## Finding the pressure that gives VNCl (Cmmm) a target lattice parameter a

I want the pressure at which the lattice parameter a of VNCl (Cmmm) reaches 6.2901 Å, within 0.0030 Å. I calculate it with PET-OMat-S in UPET 0.3.1. My choice is limited to 0, 2, 4 and 6 GPa.

I begin with 0 GPa and get 6.3435 Å.
I need to correct a value that is too high. Given that pressure usually shortens the lattice parameters, the setting to try is 2 GPa. It yields 6.3231 Å.
The last two points, joined by a straight line, put the target near 5.2 GPa. Closest available: 6 GPa. It gives 6.2882 Å.
That meets the target of 6.2901 Å, and I end the search.